For Zn3GaInO6 (R3m), we want the strain along [0001] under uniaxial stress that gives a minimum direct gap of 1.03 eV within 0.01 eV. Calculations with PBE in Quantum ESPRESSO settle this. We can run the calculations at -3, -1.5, 0, +1.5 and +3 %, and at no other settings.

The first run, at 0 %, gives 0.98 eV. The value is below the target. Since one run gives no direction, we try −3 % next, which gives 1.07 eV. A linear estimate from the last two runs puts the target near −1.7 %. We run at −1.5 %, the closest setting available, and get 1.03 eV. This meets the target of 1.03 eV within the tolerance, so no further runs are needed. In total the search took three runs.